Biaxial strain in the (001) plane as a control on the strain normal to the plane of ZrTiO4 (Cmmm)

We want the strain normal to the plane of ZrTiO4 (Cmmm) at −0.94 %, within 0.10 %. Calculations with rigid-ion Morse in LAMMPS tell us which biaxial strain in the (001) plane achieves this. We treat the settings as a discrete list: -2, -1, +1 and +2 %. A run at any value outside this list is not possible.

We start with +1 % and obtain −0.65 %.

So far the result is too high. We know that a crystal that is stretched in a plane usually gets thinner across it. This points us to +2 %, and the run there gives −1.25 %.

No available setting meets the tolerance. The target of −0.94 % falls between +1 % and +2 %, of which +1 % comes closer with −0.65 %. Interpolating linearly between them, we expect the target at roughly +1.5 %.